## Setting the strain normal to the plane of Zr2Ti2CoPt (C2/m) by varying the biaxial strain in the (100) plane

We search for the biaxial strain in the (100) plane at which the strain normal to the plane of Zr2Ti2CoPt (C2/m) equals 1.0 % within 0.2 %, using PBEsol in VASP. Runs can only be done at -2, -1, +1 and +2 %. Nothing in between is available.

Starting at +2 %, the calculation returns -2.0 %. So far the result is too low. It is known that a crystal that is stretched in a plane usually gets thinner across it. This points to +1 % as the next setting, and it gives -1.0 %.

The linear estimate from the last two runs puts the target near -1.0 %. We run at -1 %, the closest setting, and obtain 1.1 %. With 1.1 % at -1 %, the target is reached.

Each run described in this section is given in the table, ordered by when it was made.

<table>
<tr><th>strain (%)</th><th>normal strain (%)</th></tr>
<tr><td>2</td><td>-2.0</td></tr>
<tr><td>1</td><td>-1.0</td></tr>
<tr><td>-1</td><td>1.1</td></tr>
</table>